Finding the biaxial strain in the (0001) plane at which BaTiO3 (R3m) reaches a target minimum direct gap

We want the biaxial strain in the (0001) plane at which BaTiO3 (R3m) has a minimum direct gap of 2.991 eV. A tolerance of 0.020 eV is allowed. The runs use PBE in Quantum ESPRESSO. Only -1.6, -0.8, 0, +0.8 and +1.6 % can be used as settings.

Starting at +0.8 % gives 3.139 eV.
This is too high. One run does not show which way to go. So a second run is made at 0 %. It gives 3.070 eV.
Draw a straight line through the last two points. It hits the target near -0.92 %. The next run is at -0.8 % and gives 2.994 eV.
That is close enough to 2.991 eV. We stop here.

For reference, the full list of runs follows. They are in the order they were done.

| strain (%) | minimum direct gap (eV) |
|---|---|
| 0.8 | 3.139 |
| 0 | 3.070 |
| -0.8 | 2.994 |